### Search over biaxial strain in the (001) plane for a prescribed minimum direct gap of SiO2 (rutile)

The aim here is to find the biaxial strain in the (001) plane for which SiO2 (rutile) has a minimum direct gap of 8.82 eV, to within 0.05 eV. Calculations were carried out with GPAW 26.7.0 at the GLLB-SC level. The structures employed here were taken from earlier relaxations performed with PBE. Runs are available at -3, -1.5, 0, +1.5 and +3 % and at no other settings.

The first run, at 0 %, gives 8.24 eV.

The value falls short of the target. To establish the direction of change, we ran a second calculation at -3 %, which yields 8.83 eV. This lies within the tolerance, and the search ends here.